### Control of the lattice parameter a of Ga3AsP2 (Cc) by the share of Ga replaced by In

At which share of Ga replaced by In does the lattice parameter a of Ga3AsP2 (Cc) reach 7.085 Å, within 0.030 Å? PBEsol calculations in the unnamed plane-wave code answer this. Calculations are available only at the following settings: 0, 33.3, 66.7, 83.3 and 100 %.

At 0 %, the first run yields 6.747 Å. Since the first run sat at the edge of the available settings and fell short, the next run uses 33.3 % from the remaining side. The result is 6.922 Å. A linear estimate from the last two runs points to about 64 %. The closest setting available is 66.7 %, which gives 7.103 Å. This is within the tolerance, which ends the search after three runs.